### Reaching a wanted mean nearest-neighbour distance in CdSe (wurtzite): a scan of the share of Se replaced by S

At which share of Se replaced by S does the mean nearest-neighbour distance of CdSe (wurtzite) come to 2.554 Å, within 0.006 Å? This is answered with calculations using PET-OMAD-S in UPET. At settings other than 0, 25, 50, 75 and 100 %, no runs could be done.

We start at 0 %, which gives 2.633 Å. With the first run at the limit of the range and its value too high, only the settings on the far side were left to try. 25 % came next and gave 2.581 Å. The last step went the right way but not far enough, so the next run is at 50 %, further on. It gives 2.554 Å. The result lies close enough to 2.554 Å to count as a match, and the search stopped here.